The question addressed here is what pressure gives TaVMoO8 (Cm) a density of 5.056 g/cm³, to within 0.020 g/cm³. Each step is a calculation with MACE-MPA-0, carried out in MACE. The available settings are limited to 0, 2.5, 5, 7.5 and 10 GPa.

A first calculation at 0 GPa returns 4.952 g/cm³. The current value is too low, and pressure raises the density. The search therefore continued with 5 GPa, which produced 5.135 g/cm³. From a linear estimate the target should lie at roughly 2.8 GPa. The run is made at 2.5 GPa, the closest available setting, and returns 5.054 g/cm³. The setting 2.5 GPa gives 5.054 g/cm³, which is close enough to 5.056 g/cm³. This concludes the search, after three runs.

All of the runs described above are given in the following table, in the order in which they were made.

```
pressure (GPa)  density (g/cm³)
0                         4.952
5                         5.135
2.5                       5.054
```